How the biaxial strain in the (010) plane sets the minimum optical phonon frequency of TaNbCN (Pmm2)

At what biaxial strain in the (010) plane does the minimum optical phonon frequency of TaNbCN (Pmm2) reach 155.0 cm⁻¹, to within 0.8 cm⁻¹? Calculations with PBEsol in the unnamed code answer the question. Any answer has to come from a short list, since runs are available at -1.2, 0, +1.2 and +2.4 % and nowhere in between.

At −1.2 %, the starting point, the result is 171.3 cm⁻¹.
The search began at an extreme setting, and the result came out too high. That leaves settings on one side only. Trying +1.2 % next gives 162.9 cm⁻¹.
A linear estimate from the last two runs points to roughly +3.5 %, so the next run is at +2.4 %, the nearest available, giving 154.8 cm⁻¹.
The run at +2.4 %, with 154.8 cm⁻¹, meets the target, so we can stop after three runs.